**Crystals of space group P-4m2 that contain oxygen: search by lattice parameter a**

Problem: which of 11 crystals of space group P-4m2 that contain oxygen has a lattice parameter a of 3.53 Å within 0.01 Å? The lattice parameter a is calculated one candidate at a time with revTPSS in VASP. Values of mean atomic mass, already known for all candidates, are as follows.

```
candidate  mean atomic mass (u)
LaNbO4                     49.3
ZrTiO4                     33.8
HfTiO4                     48.4
ScNbO4                     33.6
LaTaO4                     64.0
NbAlO4                     30.6
HfSnO4                     60.2
LuNbO4                     55.3
YTaO4                      55.6
ZrHfO4                     55.6
TaAlO4                     45.3
```

For crystals of space group P-4m2 that contain oxygen, earlier results indicate that the lattice parameter a is mostly larger where the mean atomic mass is higher. The search uses this as a guide.

1. Calculation begins with HfTiO4, which gives 3.49 Å.
2. The value is below the target, which calls for a higher mean atomic mass. LuNbO4, at 55.3 u, gives 3.53 Å.

This is the crystal sought. The search is complete after two runs.